## Determination of the share of Pt replaced by Au that yields a prescribed linear thermal expansion coefficient at 300 K in Pt (fcc)

The share of Pt replaced by Au at which the linear thermal expansion coefficient at 300 K of Pt (fcc) reaches 9.2 ×10⁻⁶/K, within 0.3 ×10⁻⁶/K, is sought here by calculations with PBEsol in VASP. The settings considered here are restricted to 0, 25, 50, 75 and 100 %.

At 0 %, a value of 8.2 ×10⁻⁶/K is obtained. The first calculation used the setting at one end of the range and gave a value below the target. The search was accordingly restricted to the remaining side, where 50 % yielded 10.6 ×10⁻⁶/K. From a straight line through the two most recent results, the target is expected at about 21 %. The run is made at 25 %, the nearest available setting, and gives 9.1 ×10⁻⁶/K. This lies within the tolerance, and the search was concluded after three runs.